Which pressure gives PdTe2 (CdI2 type) the right basal-plane product of resistivity and mean free path

Here we're looking for the pressure that gives PdTe2 (CdI2 type) a basal-plane product of resistivity and mean free path of 11.7 ×10⁻¹⁶ Ω m², within 0.1 ×10⁻¹⁶ Ω m². The calculations are done with PBE in VASP 6.6.1. We can only run it at 0, 1.5, 3 and 6 GPa, so those are the settings to pick from.

We start at 3 GPa and get 12.3 ×10⁻¹⁶ Ω m². The value is above the target, but one run doesn't tell us which way to move. At 1.5 GPa we get 12.4 ×10⁻¹⁶ Ω m². That moved us away from the target. Next is 6 GPa, on the other side, giving 11.8 ×10⁻¹⁶ Ω m². This result meets the target within the tolerance, and with three runs made, we're finished.